Screening cadmium-doped crystals by their change in volume per atom

We have 9 cadmium-doped crystals. We want one with a change in volume per atom of 1.5 %, give or take 0.1 %. Each candidate is calculated separately with PET-OMat-S in UPET 0.3.1.

Earlier calculations give the distance to the site's neighbours of each candidate. The table below lists these values.

```
candidate   crystal structure                      defect  mean distance to neighbours (Å)
Li2TaNbO6                  R3  Cd-doped, cell of 40 atoms                            2.340
SrAl2Si2                P-3m1  Cd-doped, cell of 30 atoms                            2.688
GaIn4Sb5                  R3m  Cd-doped, cell of 30 atoms                            2.830
Mg2VBr6                 P-31m  Cd-doped, cell of 27 atoms                            2.786
Al2Ga3InN6               P3m1  Cd-doped, cell of 36 atoms                            2.257
ZnAl2O4                spinel  Cd-doped, cell of 56 atoms                            2.108
LiAl2Rh               Heusler  Cd-doped, cell of 32 atoms                            2.688
SnSe                rock salt  Cd-doped, cell of 32 atoms                            2.962
MgTlH3       cubic perovskite  Cd-doped, cell of 40 atoms                            2.891
```

Here is a useful pattern from earlier results. Among cadmium-doped crystals, the change in volume per atom is mostly smaller when the distance to the site's neighbours is larger. This guides the search.

Let us begin with Cd-doped Li2TaNbO6. Its change in volume per atom is 2.7 %. The value lies above the target. The next candidate should have a larger distance to the site's neighbours. Cd-doped LiAl2Rh has 2.688 Å, and it gives 1.5 %. So this crystal matches the target of 1.5 %. We can stop the search now.